Effect of pressure on the Drude plasma energy of In (I4/mmm)

The target is a Drude plasma energy of 10.6 eV for In (I4/mmm), within 0.1 eV. To find the pressure that gives it, runs with PBE in SIESTA were made. Only the following settings are available for the runs: 0, 2, 4 and 8 GPa.

A first run at 0 GPa results in 10.1 eV.

A value that is too low, from a first run at an extreme setting, leaves settings on one side only. Next in line was 2 GPa, which gave 10.6 eV. This lies within the tolerance, and the search ends here.